Target: a Fermi velocity of 6.1 ×10⁵ m/s, within 0.2 ×10⁵ m/s, among 11 crystals of the Cu3Au type. Each candidate is calculated in turn with revTPSS in VASP 6.6.1. Earlier calculations provide the mean nearest-neighbour distances below for the candidates.

```
candidate  mean nearest-neighbour distance (Å)
LiAl3                                    2.827
ScAl3                                    2.882
Ni3Ge                                    2.482
FeNi3                                    2.467
MnPt3                                    2.741
Al3Rh                                    2.720
Ni3Si                                    2.443
MnAu3                                    2.864
ZrAl3                                    2.883
MnAg3                                    2.854
Fe3Si                                    2.499
```

Among crystals of the Cu3Au type, a larger mean nearest-neighbour distance has mostly gone with a higher Fermi velocity in earlier results. The search uses this as a guide.

1. First, Fe3Si is calculated: 2.7 ×10⁵ m/s.
2. The value is below the target. A candidate with a larger mean nearest-neighbour distance, Al3Rh at 2.720 Å, gives 6.1 ×10⁵ m/s.

This lies within tolerance, so this crystal is the one sought.